The question here is which share of S replaced by Se gives LiGaS2 (I-42d) a density of 3.0 g/cm³, within 0.1 g/cm³. We calculate the density with SevenNet-l3i5+D3(BJ), using SevenNet. Only the settings 0, 25, 50, 75 and 100 % are open to us for calculations.

We start at 25 % and obtain 3.4 g/cm³. The value lies above the target. Since a single run does not tell us the direction, we try 0 % next and obtain 3.0 g/cm³. This meets the target of 3.0 g/cm³ within the tolerance, and the search finishes after two runs.